**Selecting a crystal by surface energy from films that contain strontium**

I searched 11 films that contain strontium for a surface energy of 1.4 J/m² within 0.1 J/m². The surface energy of each candidate was computed individually with PET-MAD-S 1.6 in UPET.

The table below lists the mean nearest-neighbour distance of each candidate, taken from earlier calculations.

| candidate | crystal structure | film | mean nearest-neighbour distance (Å) |
|---|---|---|---|
| SrPd2As2(100) | I4/mmm | 6.7 Å | 2.6242 |
| SrSnSe2(11-20) | R-3m | 6.6 Å | 2.9689 |
| SrMg2(10-10) | P6_3/mmc | 16.7 Å | 3.3418 |
| SrPtSi(001) | P2_13 | 6.5 Å | 2.5374 |
| SrCdSbF(100) | P4/nmm | 6.6 Å | 2.6088 |
| SrLa(11-20) | WC type | 9.6 Å | 3.5032 |
| BaSr4(10-11) | R-3m | 10.9 Å | 4.2218 |
| SrCo2Ge2(101) | I4/mmm | 3.7 Å | 2.3866 |
| SrPdP(11-20) | P6_3/mmc | 4.1 Å | 2.5308 |
| BaSrF4(100) | P4/nmm | 4.2 Å | 2.4426 |
| KSr2AsI2(11-20) | P-6m2 | 9.0 Å | 3.1835 |

In earlier results for films that contain strontium, those with a larger mean nearest-neighbour distance mostly had a lower surface energy. I relied on this when choosing the next candidate. I began with BaSrF4(100), which gave 0.5 J/m². As the result was below the target, the next candidate needed a smaller mean nearest-neighbour distance. SrCo2Ge2(101), with 2.3866 Å, gave 1.3 J/m². The calculation for SrCo2Ge2(101) gave 1.3 J/m², which meets the target of 1.4 J/m².